### Identification of a crystal with a specified longitudinal speed of sound among crystals that contain copper

The objective was a longitudinal speed of sound of 3.971 km/s, within 0.050 km/s, from one of 9 crystals that contain copper. Candidates were calculated one after another in UPET 0.3.1 with PET-OMAD-S.

The table below records the volume per atom of each candidate, as obtained in earlier calculations.

```
candidate            volume per atom (Å³)
NaSc2CuTe4 (P4/mmm)                24.675
CuAgHgSnS4 (I-4)                   22.283
CuPd3 (Cu3Au type)                 13.809
Cu3SbTe4 (I-42m)                   27.358
TaCu2Ir (P4/mmm)                   13.695
Cu3PS4 (Pm)                        17.047
AlGaCu (Pmmm)                      15.909
CuPtMo6 (Pm-3)                     14.797
Cu2ZnSnS4 (I-42m)                  19.392
```

The candidates were ordered using a trend found in earlier results for crystals that contain copper: those with a larger volume per atom mostly had a lower longitudinal speed of sound.

Cu3SbTe4 was calculated first. Its longitudinal speed of sound came out at 3.529 km/s. To bring the value up, a smaller volume per atom was needed. NaSc2CuTe4, at 24.675 Å³, was calculated and returned 3.974 km/s. This crystal fulfilled the target, 3.971 km/s, and the search ended after two runs.